Which of these 9 crystals with the half-Heusler structure has a band gap of 3.7 eV, within 0.1 eV? We calculate the band gap for one candidate at a time, using r2SCAN in VASP 6.6.1. From earlier calculations we already know the formation energy of each candidate. Here they are:

```
candidate  formation energy (eV/atom)
LiAlGe                        -0.3736
HfNiGe                        -0.8190
ZrPtSn                        -1.1638
PtIrSi                        -0.7394
HfNiSn                        -0.6881
HfNiSi                        -0.8605
LiPtSi                        -0.5883
ZrNF                          -2.6554
AlAgGe                         0.1455
```

Here is a helpful pattern from earlier results: among crystals with the half-Heusler structure, the band gap mostly falls as the formation energy rises. So we let the formation energy guide our choice.

First we calculate LiPtSi and get a band gap of 0.0 eV.

To bring the value up, we go to a crystal with a lower formation energy: ZrNF, at -2.6554 eV/atom. This gives 3.7 eV.

This crystal matches the target of 3.7 eV, so we are done after two runs.